The task is to identify which of 11 crystals of space group C222 has a band gap of 5.390 eV within 0.300 eV. Candidates are calculated one after another with HSEsol, using the unnamed code. The geometries were not relaxed in these calculations but had been optimized earlier with PBEsol.

Known values of the mean atomic mass are collected for every candidate in the table below.

```
candidate   mean atomic mass (u)
Si4GeSnO12                    28
ZrSi2O6                       27
TiSi2O6                       22
ZrHfMo2O8                     49
Si2CO6                        18
Mn2TeSe                       79
ZrHfGe2O8                     45
Si2SnO6                       30
ZrHfSi2O8                     38
ZrHfNb2O8                     49
Si2GeO6                       25
```

Earlier results for crystals of space group C222 show that those with a higher mean atomic mass mostly have a smaller band gap. This was used to guide the choice of candidates. A first calculation is performed for Si2SnO6 and yields a band gap of 5.078 eV. A crystal with a lower mean atomic mass is required because the result lies below the target. Si4GeSnO12, with a mean atomic mass of 28 u, is calculated next and gives 5.431 eV. This is within the tolerance of the target, 5.390 eV, and this crystal is therefore identified as the one sought. The search ended after two runs.